The strain along [100] under uniaxial stress at which AlCuCl4 (P2/m) reaches a target volume per atom

We look for the strain along [100] under uniaxial stress at which the volume per atom of AlCuCl4 (P2/m) reaches 20.337 Å³ within 0.040 Å³, and answer this with PET-OMat-S+D3(BJ) calculations in UPET 0.3.1. Calculations are possible at -2.4, -1.2, 0, +1.2 and +2.4 % and at no intermediate or further settings.

We start at 0 % and obtain 20.547 Å³.

So far the result is too high, and stretching a crystal usually gives it more volume. The search therefore continues with -1.2 % and obtains 20.348 Å³. The value falls within the tolerance, and the search concludes here.